## Locating the share of Cl replaced by Br at which Cs2SnI3Cl3 (Fmm2) reached the desired lattice parameter b

We sought the share of Cl replaced by Br at which Cs2SnI3Cl3 (Fmm2) had a lattice parameter b of 11.629 Å, within 0.010 Å, and answered the question with PBE in VASP. No settings other than 0, 33.3, 66.7 and 100 % could be used for the runs.

Starting at 0 %, the calculation gave 11.521 Å. The opening run sat at the limit of the available settings and fell short of the target. With every remaining setting lying on one side, 66.7 % followed and gave 11.719 Å. A straight line through the last two runs reached the target at about 36 %. The nearest available setting was 33.3 %, which gave 11.623 Å. The result was therefore close enough to the target of 11.629 Å, and no further runs were made.